We want the pressure that brings the band gap of SiC (wurtzite) to 2.269 eV, with a tolerance of 0.005 eV. To find it, we run calculations with PW91 in FLEUR at several settings. All crystal structures were first relaxed with PBE, and the calculations were then done on those structures. The available settings are limited to 0, 5, 10 and 15 GPa.

At 5 GPa, the first calculation gives 2.303 eV. Too high so far. To see which way the value moves, we make a second run at 0 GPa, which gives 2.341 eV. Using a linear estimate through the last two points gives about 9.5 GPa. The nearest setting is 10 GPa, and there the value is 2.267 eV. That is within the tolerance of the target, so no further runs are needed.

To keep track of the steps, the following table gives each run in turn, starting with the first.

```
pressure (GPa)  band gap (eV)
5                       2.303
0                       2.341
10                      2.267
```